Goal: the pressure at which the minimum direct gap of TiGeO4 (F-43m) reaches 4.92 eV, within 0.02 eV. Calculations with WC in ABINIT answer this. Calculations can be run at 0, 1.5, 3, 4.5 and 6 GPa and at no other settings.

At 3 GPa, the first run gives 4.72 eV. The value is too low, but a single run cannot tell which way to move. At 6 GPa we get 4.93 eV. That lies within tolerance of the target of 4.92 eV. The search ends after two runs. Interpolated between runs, exactly 4.92 eV corresponds to about 5.86 GPa.